Search among crystals that contain nitrogen for a specified maximum zone-centre phonon frequency without LO shift

To find which of 13 crystals that contain nitrogen reaches a maximum zone-centre phonon frequency without LO shift of 956 cm⁻¹ (within 50 cm⁻¹), candidates were run one by one with LDA in Quantum ESPRESSO 7.5.

From earlier calculations, the mean nearest-neighbour distance of each candidate is:

| candidate | structure | mean nearest-neighbour distance (Å) |
|---|---|---|
| P3N5 | Imm2 | 1.6550 |
| ZnSiN2 | R3m | 1.7648 |
| CrWMo2N4 | P-3m1 | 2.0988 |
| WMoN2 | Pmm2 | 2.1494 |
| Al2PN | R3m | 2.0130 |
| KLi2BN2 | I4/mmm | 1.8225 |
| ZrN | zinc blende | 2.1195 |
| Al5GaN6 | P31m | 1.8826 |
| ScInN2 | P3m1 | 2.0895 |
| H4NF | P6_3mc | 1.1522 |
| YInN2 | P3m1 | 2.1639 |
| AlBAsN | P-6m2 | 1.8665 |
| ScN | rock salt | 2.2142 |

Earlier results for crystals that contain nitrogen show that those with a larger mean nearest-neighbour distance mostly have a lower maximum zone-centre phonon frequency without LO shift. This guides the choice of candidates.

Al5GaN6 was calculated first and gives 739 cm⁻¹.

That is too low, so a crystal with a smaller mean nearest-neighbour distance is next: KLi2BN2, with a mean nearest-neighbour distance of 1.8225 Å. It gives 1721 cm⁻¹.

Next, AlBAsN, picked for its larger mean nearest-neighbour distance of 1.8665 Å because the last value was too high. It returns 970 cm⁻¹.

That matches the target of 956 cm⁻¹, and the search ends after three runs.